This search goes through 16 crystals that contain scandium to find one with a volume per atom of 18.50 Å³, within 0.50 Å³. The volume per atom is calculated with PBEsol in VASP, one candidate at a time. The following table shows the mean atomic mass of each candidate, known in advance.

| candidate | mean atomic mass (u) |
|---|---|
| ScGa3N4 (Cm) | 38.8 |
| ScAlP2 (P3m1) | 33.5 |
| La2ScAlO6 (P-6m2) | 44.6 |
| ScAuTeS (Pmm2) | 100.4 |
| ScZn (CsCl type) | 55.2 |
| ScAlCu2O4 (C2/m) | 32.9 |
| ScGeSbTe4 (I-4m2) | 107.1 |
| Sc3AlGa4P8 (Fmm2) | 43.0 |
| ScGa2InN4 (P4mm) | 44.4 |
| YScAg6 (R-3m) | 97.6 |
| ScBiSO2 (I4mm) | 63.6 |
| SrSc2TiO6 (R32) | 32.1 |
| ScAl2 (cubic Laves) | 33.0 |
| ScTi2TlS6 (Pmm2) | 53.7 |
| Sc6Al3GaIn2N12 (P-1) | 34.1 |
| La2ScBiO6 (Fm-3m) | 62.8 |

What do earlier results for crystals that contain scandium tell us? Mostly, a higher mean atomic mass goes together with a larger volume per atom, and we will let this guide the choice. The first candidate is ScGeSbTe4, and its volume per atom comes out as 29.47 Å³. The value lies above the target. A crystal with a lower mean atomic mass is therefore next: ScZn, whose mean atomic mass is 55.2 u. It gives 18.01 Å³. Here we have found the crystal we wanted, after two runs.